This search asks which share of S replaced by Se gives CdS (zinc blende) a maximum zone-centre vibration frequency of 250 cm⁻¹, to within 5 cm⁻¹. Each step is an r2SCAN calculation in GPAW 26.7.0. Each candidate setting must come from this list: 0, 25, 50, 75 and 100 %.

We start at 25 % and obtain 275 cm⁻¹.

We are above the target but cannot yet tell which way to move, so the next run uses 75 % and returns 253 cm⁻¹. This one is within the tolerance, and the search finishes.